We search 15 crystals that contain iron for a net spin moment per atom of 1.482 μB, within 0.060 μB, calculating one candidate after another with WC in SIESTA. The crystal structures were relaxed beforehand with PBEsol, a different method from the one used here. For each candidate, the density of states near the Fermi level is already known from earlier calculations, as listed here.

| candidate | DOS within 0.2 eV of the Fermi level (states/eV per atom) |
|---|---|
| FeRhGe (P-62m) | 0.69 |
| Fe2CoGe (F-43m) | 0.51 |
| Fe2CoPt2 (I4mm) | 0.74 |
| FeCoNi (I4mm) | 1.08 |
| FeNi2 (I4/mmm) | 0.77 |
| FeBi2 (I4/mcm) | 0.92 |
| AlFe3 (Fm-3m) | 0.84 |
| FePd (R-3m) | 0.85 |
| MnAlFeAs (P2_1) | 0.58 |
| Fe3Si (Fm-3m) | 0.72 |
| FeHSe2 (Cmcm) | 0.77 |
| FeNi (R-3m) | 1.06 |
| Mn2Fe2Ni3Pt (Amm2) | 0.90 |
| YInFe2O6 (R32) | 0.52 |
| Fe2RuBiO6 (R3) | 0.52 |

The choice follows a trend seen for crystals that contain iron. Earlier results show that a higher density of states near the Fermi level mostly comes with a larger net spin moment per atom.

We start with Fe2CoGe: 1.285 μB. Too low, which points to a higher density of states near the Fermi level. MnAlFeAs, at 0.58 states/eV per atom, gives 0.785 μB. That run for MnAlFeAs moved away from the target. Density of states near the Fermi level does not settle it by itself, and we carry on. Since that is too low, we choose AlFe3, with a higher density of states near the Fermi level of 0.84 states/eV per atom, and obtain 1.488 μB. This is the crystal we were after, found after three runs.